### Screening indium-doped crystals by substitution energy

Target: a substitution energy of 2.451 eV, within 0.200 eV. Candidates: 10 indium-doped crystals. Each is calculated with PBEsol in VASP, one at a time.

The following table gives the distance to the site's neighbours of every candidate. The values come from earlier calculations.

```
candidate  crystal structure                                                              defect  mean distance to neighbours (Å)
MgSnSb2                  R3m                                          In-doped, cell of 28 atoms                             2.88
MgTiO3                   R3c                                          In-doped, cell of 40 atoms                             2.08
Hg2TeSe                  R3m                                          In-doped, cell of 28 atoms                             2.71
CoNiSi4               P4/mmm   In-doped, −1% biaxial strain in the (001) plane, cell of 24 atoms                             2.43
SiC                   P6_3mc  In-doped, +1% biaxial strain in the (0001) plane, cell of 32 atoms                             2.12
Si3GeSnC3               P3m1                                          In-doped, cell of 32 atoms                             2.73
CdO                rock salt                                          In-doped, cell of 32 atoms                             2.23
ZnSnO3                  C2/m                                          In-doped, cell of 30 atoms                             2.17
Sr2HfSnO6               I4/m                                          In-doped, cell of 40 atoms                             2.12
MgZn2O3                   R3                                          In-doped, cell of 24 atoms                             2.11
```

For indium-doped crystals, a larger distance to the site's neighbours mostly goes with a lower substitution energy. The choice of candidate follows this.

In-doped CoNiSi4 is calculated first. The substitution energy is 1.933 eV.

Too low. Next is In-doped CdO, whose distance to the site's neighbours is smaller at 2.23 Å. The result is -1.220 eV.

Contrary to the rule of thumb, the result for In-doped CdO moved away from the target. The distance to the site's neighbours is not the only factor here. We go on. To bring the value up, a crystal with a smaller distance to the site's neighbours is chosen. This is In-doped MgTiO3 (2.08 Å), which gives 6.981 eV.

A straight line through the last two results puts the target at a distance to the site's neighbours of about 2.16 Å. Of those left, In-doped ZnSnO3 is nearest, with 2.17 Å. It gives 2.356 eV.

This meets the target of 2.451 eV. The search ends here.